**Screening sulfur-doped crystals by change in volume per atom**

Among 13 sulfur-doped crystals, we look for one with a change in volume per atom of -1.805 %, within 0.200 %. The change in volume per atom is calculated for one candidate at a time with PET-OMAD-S in UPET 0.3.1. Previous calculations have established the distance to the site's neighbours of every candidate. These values are collected in the following table.

```
candidate   crystal structure                                                               defect  mean distance to neighbours (Å)
GaAlP2                  P-4m2                                            S-doped, cell of 32 atoms                             2.43
Hf5C2N3                  R-3m                                            S-doped, cell of 30 atoms                             2.48
In5As4P                   R3m                                            S-doped, cell of 30 atoms                             2.65
Hf2CN                      C2                                            S-doped, cell of 36 atoms                             2.45
Ge3N4                   Fd-3m                                            S-doped, cell of 28 atoms                             2.27
ZnO               zinc blende                                            S-doped, cell of 32 atoms                             2.25
WMoC2                   P-3m1                                            S-doped, cell of 36 atoms                             2.33
InAlSb2                   R3m                                            S-doped, cell of 28 atoms                             2.58
TiN                    I4/mmm  S-doped, −0.75% biaxial strain in the (001) plane, cell of 32 atoms                             2.28
GaBi              zinc blende                                            S-doped, cell of 32 atoms                             2.52
TlMo6Se8                  R-3                                            S-doped, cell of 30 atoms                             2.37
Zn3Sn2PbP6              P-4m2                                            S-doped, cell of 24 atoms                             2.52
GaAs                 wurtzite  S-doped, −1.2% biaxial strain in the (0001) plane, cell of 72 atoms                             2.48
```

The choice of candidates is guided by what earlier results show for sulfur-doped crystals: a larger distance to the site's neighbours usually comes with a smaller change in volume per atom.

For S-doped GaAs, tried first, the change in volume per atom is -0.143 %.

The result is above the target. Turning to a crystal with a larger distance to the site's neighbours, we pick S-doped InAlSb2 (2.58 Å) and get -2.091 %.

This is too low, so the next candidate should have a smaller distance to the site's neighbours: S-doped GaBi, with 2.52 Å. It gives -1.857 %.

The search stops at S-doped GaBi, whose result of -1.857 % meets the target, after three runs.